Among 10 crystals with the half-Heusler structure, which has a volume per atom of 14.31 Å³, within 0.40 Å³? To find out, we calculated the volume per atom of one candidate at a time with r2SCAN in GPAW.

We list below the mean atomic mass of all candidates, which is known beforehand.

```
candidate  mean atomic mass (u)
ZrCoAs                    75.03
AlNiCu                    49.74
VNiSi                     45.91
ZrCoBi                   119.71
LuAuSn                   163.55
TaFeSb                   119.52
LuPdBi                   163.46
ZrCoSb                    90.64
ZrCoP                     60.38
ScHgGe                   106.06
```

Among crystals with the half-Heusler structure, a higher mean atomic mass mostly goes with a larger volume per atom, according to earlier results. This guides which candidate to try next. For the first candidate, ZrCoSb, the calculation yields a volume per atom of 18.58 Å³. Too high a value calls for a lower mean atomic mass. The next candidate is VNiSi, at 45.91 u, and it gives 13.56 Å³. A linear estimate from the last two results places the target near a mean atomic mass of 52.59 u. The closest remaining candidate is AlNiCu, at 49.74 u, which gives 14.04 Å³. The search is complete: this is the crystal being looked for.